Target mean nearest-neighbour distance for LaYTe6 (Amm2): search over the biaxial strain in the (001) plane

Sought is the biaxial strain in the (001) plane at which LaYTe6 (Amm2) has a mean nearest-neighbour distance of 3.100 Å (within 0.002 Å). Calculations with LDA in CP2K are used for this. No settings other than -1, -0.5, 0, +0.5 and +1 % are accessible for the runs.

At +0.5 %, a value of 3.128 Å is found in the first run.

It is known that stretching a crystal usually moves its atoms apart. With the current value too high, the search was therefore moved to -0.5 %, which gave 3.110 Å.

The linear estimate from the last two runs is about -1.06 %. At -1 %, the closest setting available, 3.099 Å is obtained.

The target of 3.100 Å is reached within the tolerance. No further settings were tried.

All runs described above are listed in the table below, in the order in which they were carried out.

\begin{tabular}{lr}
\hline
strain (\%) & mean nearest-neighbour distance (Å) \\
\hline
0.5 & 3.128 \\
-0.5 & 3.110 \\
-1 & 3.099 \\
\hline
\end{tabular}